### Finding the biaxial strain in the (110) plane that gives SiO2 (rutile) a target minimum direct gap

The goal is a minimum direct gap of 4.4 eV, within 0.1 eV, for SiO2 (rutile), and the setting we vary is the biaxial strain in the (110) plane. All runs use PBE in ABINIT. The geometries were taken from an earlier relaxation with PBEsol. Runs are only possible at the following settings: 0, +1, +2 and +3 %.

At 0 %, the first calculation yields 5.3 eV.

The first run used the setting at the very end of the range, and its result came out too high. That leaves only the settings on one side of it, so the next run used +1 %, which gave 5.0 eV.

Fitting a straight line through the two most recent results gives about +3.0 %, and the nearest setting, +3 %, yields 4.4 eV.

This lies within the tolerance of the target, so the search ends here, after three runs.